Problem: at which biaxial strain in the (001) plane does the density of CsAs4F13 (I-4) reach 3.92 g/cm³, within 0.01 g/cm³? Calculations with PET-MAD-S 1.6+D3(BJ) in UPET 0.3.1 answer this. Runs can be done only at -3, -2, -1 and 0 %.

Run one is made at 0 % and gives 3.83 g/cm³. Known from physics: stretching a crystal usually lowers its density. With the current value too low, the search moves to −1 % and obtains 3.87 g/cm³. A straight line through the last two runs reaches the target at about −2.2 %. The nearest available setting is −2 %, which gives 3.92 g/cm³. The search therefore ends here, after three runs, with a result close enough to 3.92 g/cm³.